Finding a target band gap among crystals of space group R3

I look among 10 crystals of space group R3 for one with a band gap of 3.868 eV, within 0.100 eV. Each candidate is calculated separately with r2SCAN in GPAW. I took crystal structures that had already been relaxed with PBE.

The following table gives the known mean atomic mass of every candidate.

```
candidate  mean atomic mass (u)
Li2NbPS6                   33.0
Sc2AlInO6                  32.8
GaIn3Se6                   88.8
Li2NbSbO6                  32.5
LiTa2AuO6                  66.2
YAl2InO6                   35.4
LiTa2CuO6                  52.8
LiTa2AgO6                  57.3
NiSbO3                     45.7
Hf3Ge3N8                   61.8
```

For crystals of space group R3, a higher mean atomic mass has mostly gone with a smaller band gap in earlier results, and this guides my choice. I start with Sc2AlInO6. The calculation gives 4.236 eV. Too high. The next candidate should have a higher mean atomic mass, so I pick YAl2InO6 (35.4 u), which gives 3.903 eV. This is the crystal I was after, which ends the search.